Adjusting the share of Si replaced by C to reach a target lattice parameter a in SiO2 (P6_222)

The task was to determine the share of Si replaced by C that brings the lattice parameter a of SiO2 (P6_222) to 4.6040 Å within 0.0400 Å. I used PBEsol in ABINIT 10.8.3 for this. Only the settings 0, 33.3, 66.7 and 100 % can be run, and no values in between.

The calculation at 100 %, the first of the series, gave 4.2509 Å. 33.3 % was tried next, because the first run, made at the end of the range of settings, gave a value that was too low and left candidates on one side only. It gave 4.7387 Å. On a straight line through the two latest runs, the target falls at about 52 %. The run at 66.7 %, the closest available, gave 4.6072 Å. As this is within the tolerance, no further runs were needed. The search took three runs in total.